We have 8 crystals of space group Fd-3m and want the one whose band gap is 1.5 eV, give or take 0.1 eV. Using rSCAN in VASP, we compute the band gap candidate by candidate.

The table lists the volume per atom of each candidate, as known from earlier calculations.

| candidate | volume per atom (Å³) |
|---|---|
| SnSe2 | 27.2 |
| V2Si2O7 | 8.6 |
| Zr3ZnCu2 | 17.3 |
| SnS2 | 23.6 |
| SnTe2 | 33.7 |
| Hf3N4 | 13.1 |
| Al2Si2O7 | 8.2 |
| TiS2 | 19.6 |

The choice is guided by earlier results for crystals of space group Fd-3m, in which those with a larger volume per atom mostly have a smaller band gap.

The first candidate, Zr3ZnCu2, comes out at 0.0 eV. Below the target, so we choose V2Si2O7, whose volume per atom of 8.6 Å³ is smaller, and obtain 1.5 eV. So this is the crystal we wanted, and the search ends here.